The aim here is to find the pressure for which InFeAgPd (F-43m) has a Fermi velocity of 3.511 ×10⁵ m/s, within 0.010 ×10⁵ m/s, using AM05 calculations in SIESTA 5.4.2. The calculations start from structures that had been relaxed with PBEsol. Runs are limited to 0, 2, 4 and 8 GPa, and no intermediate settings are available.

The initial calculation at 0 GPa yields 3.725 ×10⁵ m/s. A value that is too high at the outermost setting leaves only one direction for the search. The next run therefore used 2 GPa, and the value obtained was 3.670 ×10⁵ m/s. A linear estimate from the last two results places the target near 7.8 GPa. We therefore run at 8 GPa, the closest available setting, and obtain 3.510 ×10⁵ m/s. This lies within the tolerance, and the search is complete after three runs in total.